The question here is which biaxial strain in the (0001) plane gives Li2TiWF12 (R-3m) a mean nearest-neighbour distance of 1.85 Å, within 0.01 Å. We calculate the mean nearest-neighbour distance with PET-MAD-S 1.6+D3(BJ), using UPET. We can only run the calculations at -3, -1.5, 0, +1.5 and +3 %.

At 0 %, our first run yields 1.82 Å. So far the result is too low. We know that stretching a crystal usually moves its atoms apart. This points to +3 %, which yields 1.85 Å. The run at +3 % gives 1.85 Å and so meets the target. In all, we make two runs.